# Search over biaxial strain in the (0001) plane for a target minimum direct gap of Ge2As2Te5 (P-3m1)

It is to be determined at which biaxial strain in the (0001) plane the minimum direct gap of Ge2As2Te5 (P-3m1) is 0.62 eV, with a tolerance of 0.01 eV. GLLB-SC calculations in GPAW are used for this. The crystal structures had been relaxed with rVV10 before these calculations were made. Runs are possible at -1.2, 0, +1.2 and +2.4 % and at no other settings.

A first run was made at 0 %, giving 0.68 eV. A second run at +2.4 % was needed, because the value was too high and one run alone gives no direction. It yielded 0.56 eV. The linear estimate based on the last two runs is about +1.2 %. Since +1.2 % is the nearest available setting, it was chosen, giving 0.62 eV. As the target is reached within the tolerance, the search is stopped. Three runs were made in all.